Which of 11 crystals of space group C2/m has a formation energy of -0.8539 eV/atom, within 0.0900 eV/atom? We calculate the formation energy for one candidate at a time with MACE-MPA-0 in MACE. The following table gives the mean nearest-neighbour distance of the candidates, taken from earlier calculations.

| candidate | mean nearest-neighbour distance (Å) |
|---|---|
| Sc3Al2GaN6 | 2.1394 |
| Ba2BiSbO6 | 2.2099 |
| CrWB8 | 1.8428 |
| YAl3O6 | 1.8472 |
| V3Ni8Mo | 2.5199 |
| Sr3Pt2O7 | 2.1468 |
| Ti4AlN5 | 2.0590 |
| ScInN2 | 2.2710 |
| Bi4PBrO4 | 2.4121 |
| Ni3Bi4 | 2.7414 |
| Si3Ge2 | 2.3827 |

Earlier results for crystals of space group C2/m suggest a rule. Those with a larger mean nearest-neighbour distance mostly show a higher formation energy, and this steers the choice.

The search begins with Si3Ge2, which gives 0.0162 eV/atom. Since the value is above the target, the next choice is Sr3Pt2O7, whose mean nearest-neighbour distance is smaller at 2.1468 Å. The result is -1.7774 eV/atom. Drawing a straight line through the last two results gives a mean nearest-neighbour distance of about 2.2683 Å for the target. Next, then, is ScInN2 (2.2710 Å), with -0.8184 eV/atom. This crystal is the one that was looked for, and the search ends.